Using r2SCAN in VASP, we look for the strain along the line at right angles to a shortest lattice vector under uniaxial stress at which the band gap of VReSe2S2 (single layer) equals 1.160 eV to within 0.005 eV. Before the calculations, all structures were relaxed with a different method, PBE. Keep in mind that calculations are available only at -1, -0.5, 0, +0.5 and +1 %, so the answer has to be one of these settings.

A first run at 0 % gives 1.126 eV.

The value is below the target. With only one point we cannot yet tell the direction, so we try +0.5 %, which gives 1.099 eV.

Fitting a straight line to the last two results suggests -0.63 %. Rounding to the nearest available setting, we run -0.5 % and get 1.150 eV.

Not far enough yet. A run further along, at -1 %, yields 1.174 eV.

We have run out of settings. The results for -1 % and -0.5 %, two neighbours in the list, bracket the target of 1.160 eV, but each misses it by more than the tolerance allows. The nearer one is -0.5 % with 1.150 eV. Linear interpolation between the two suggests a value of about -0.71 % would hit the target.